**Selection of a crystal from crystals that contain cadmium by its band gap**

Which of 12 crystals that contain cadmium has a band gap of 2.424 eV, within 0.100 eV? The band gap is calculated for one candidate at a time, with PBEsol in FLEUR. The crystal structures had been relaxed with r2SCAN before these calculations.

The mean atomic mass of each candidate is already known and is listed below.

\begin{tabular}{lrr}
\hline
candidate & structure & mean atomic mass (u) \\
\hline
Cs2CdPbBr6 & P4/mmm & 106.49 \\
Cd2TeS & Cm & 96.12 \\
CdF2 & P3\_121 & 50.14 \\
Cs4CdPb3Br12 & Im-3m & 111.22 \\
CdSiPb & P6\_3/mmc & 115.90 \\
CdTe & zinc blende & 120.00 \\
CdPd & P4/mmm & 109.41 \\
KCdF3 & cubic perovskite & 41.70 \\
CdCu & P4/mmm & 87.98 \\
CdHg4Te5 & I-4m2 & 155.28 \\
LaCd2 & P6/mmm & 121.24 \\
Ca2CdO3 & P-3m1 & 40.09 \\
\hline
\end{tabular}

Earlier results for crystals that contain cadmium show that those with a higher mean atomic mass mostly have a smaller band gap. This was used to guide the choice of candidates.

The calculation for the first candidate, CdF2, yields 2.013 eV.

A crystal with a lower mean atomic mass is required, as the last value is too low. Ca2CdO3, whose mean atomic mass is 40.09 u, yields 2.375 eV.

The target of 2.424 eV is matched within the tolerance by this crystal, and the search was closed after two runs.